Which of the crystals of space group R3 has the wanted band gap

The search covers 12 crystals of space group R3. The goal is a band gap of 3.3 eV, within 0.1 eV. Each candidate is calculated in turn with PBE in CP2K. All calculations start from structures relaxed with PBEsol.

The candidates and their known mean atomic mass are as follows:

```
candidate   mean atomic mass (u)
AlGa3O6                       33
Co3NiSi3Ge                    49
Al4CoPt3                      94
YSc3O6                        32
NaTiSnBiO6                    49
Sc2AlInO6                     33
HfZn2PbO6                     61
Pd4Si3Ge                      73
ScFe2BiO6                     46
MgZn5O6                       37
ScGaIn2O6                     44
VAl2BiO6                      41
```

For crystals of space group R3, earlier results link mean atomic mass and band gap. A higher mean atomic mass usually comes with a smaller band gap. The next candidate is chosen on this basis.

ScFe2BiO6 goes first and gives 1.1 eV. That is too low. The next candidate has a lower mean atomic mass. It is YSc3O6, at 32 u, and it gives 4.3 eV. The linear estimate from the last two results is a mean atomic mass of about 36 u. Among the remaining candidates, MgZn5O6 is nearest, with 37 u. The result is 1.1 eV. Since this falls short of the target, the search moves to a lower mean atomic mass. AlGa3O6 has 33 u and gives 3.3 eV. This is the crystal that was sought. The search ends.